## Finding the share of N replaced by P that gives BN (wurtzite) a target transverse speed of sound

Runs with PET-OMAD-S in UPET are used to find the share of N replaced by P at which the transverse speed of sound of BN (wurtzite) equals 6.840 km/s within 0.030 km/s. Calculations are available only at the following settings: 0, 25, 50, 75 and 100 %.

We start at 25 % and obtain 8.363 km/s. The value is above the target, but the direction is not yet known, so we try 75 %. This gives 6.853 km/s. That falls within the tolerance, which ends the search. It took two runs in total.